The goal is the biaxial strain in the (010) plane that brings the volume per atom of Ge4Sn3Te7 (C2/m) to 29.81 Å³, with a tolerance of 0.10 Å³. The runs use PET-MAD-S 1.6 in UPET. Only the settings -3, -1.5, 0, +1.5 and +3 % are available for runs.

At 0 %, the first calculation yields 29.18 Å³. The current result is too low, and stretching a crystal usually gives it more volume. The next run therefore uses +1.5 % and yields 29.80 Å³. That is within the tolerance, which ends the search after two runs.